# Finding a crystal with a chosen minimum direct gap among single layers

Which of 11 single layers has a minimum direct gap of 1.66 eV, within 0.10 eV? To answer this, candidates are calculated one after another with PBEsol in the unnamed code. Earlier calculations give the following values of mean nearest-neighbour distance for the candidates.

<table>
<tr><th>candidate</th><th>mean nearest-neighbour distance (Å)</th></tr>
<tr><td>Sc2SbAsTe3Se3</td><td>2.7067</td></tr>
<tr><td>Sc2Sb2Te2SeS3</td><td>2.6643</td></tr>
<tr><td>Al6Se5S</td><td>2.4136</td></tr>
<tr><td>Sc2In2Te5Se</td><td>2.8085</td></tr>
<tr><td>Sc2In2Te2SeS3</td><td>2.6202</td></tr>
<tr><td>Cd3ICl5</td><td>2.6633</td></tr>
<tr><td>MgTiO3</td><td>1.9042</td></tr>
<tr><td>In4TeSe2S</td><td>2.6230</td></tr>
<tr><td>VBiBr2N2</td><td>2.1927</td></tr>
<tr><td>As2O3</td><td>1.8015</td></tr>
<tr><td>Bi2Sb4Te9</td><td>3.0112</td></tr>
</table>

Earlier results for single layers show that those with a larger mean nearest-neighbour distance mostly have a smaller minimum direct gap. This was used to guide the choice of the next candidate. For the first candidate, Sc2In2Te2SeS3, the result is 0.25 eV. Since the value is too low, the next candidate is VBiBr2N2, with a smaller mean nearest-neighbour distance of 2.1927 Å. Its result is 0.61 eV. Too low, so a crystal with a smaller mean nearest-neighbour distance is tried: MgTiO3, at 1.9042 Å, which gives 3.54 eV. The target was 1.66 eV. Judging by the results and the guiding rule, this requires a mean nearest-neighbour distance from 1.9042 Å to 2.1927 Å. No candidate left to try has a value in this window, so the search stops. The nearest value found was 0.61 eV, for VBiBr2N2.